## Dependence of the density of GaSe (P-6m2) on biaxial strain in the (0001) plane

Calculations with LDA in CP2K were used to establish at which biaxial strain in the (0001) plane the density of GaSe (P-6m2) comes to 5.01 g/cm³, with a tolerance of 0.01 g/cm³. Only the settings 0, +1.2, +2.4 and +3.6 % can be used for the runs.

The search was started at +1.2 %, where a value of 5.14 g/cm³ was obtained. As the result is too high and stretching a crystal usually lowers its density, the search was moved accordingly. With +2.4 %, 5.06 g/cm³ was obtained. A linear estimate from the last two results places the target near +3.1 %. The closest available setting is +3.6 %, which gave 5.01 g/cm³. The required value of 5.01 g/cm³ is reproduced within the tolerance. No further settings were tried.